Determination of the pressure required for a given mean nearest-neighbour distance of ZnCdPbO3 (P4mm)

This section determines, by calculation with rev-vdW-DF2 in VASP, the pressure that gives ZnCdPbO3 (P4mm) a mean nearest-neighbour distance of 2.1547 Å to within 0.0008 Å. At settings other than 0, 1.5, 3 and 6 GPa, no runs could be done.

The search begins at 0 GPa, where the result is 2.1692 Å. The current result is too high, and pressure usually brings the atoms closer together. This fixes the side on which the next setting is chosen. At 3 GPa the calculation gives 2.1608 Å. By a linear estimate based on the last two runs, the target lies at about 5.2 GPa. The next run is therefore at 6 GPa, with the result 2.1542 Å. The deviation from the target is now within the tolerance, and the search is concluded.